### Finding the biaxial strain in the (0001) plane at which Zn2TeSe (R3m) reaches a target mean nearest-neighbour distance

We want a mean nearest-neighbour distance of 2.5443 Å for Zn2TeSe (R3m), within 0.0010 Å. The setting to change is the biaxial strain in the (0001) plane. All runs are PBE calculations in CP2K 2026.2. The choice is limited to -3, -2, -1 and 0 %. A run at a setting in between is not possible.

The first setting is -1 %. It gives 2.5355 Å.

So far the result is too low. Because stretching a crystal usually moves its atoms apart, the next setting is 0 %. It gives 2.5444 Å.

The value matches 2.5443 Å within the tolerance, and no further run is needed.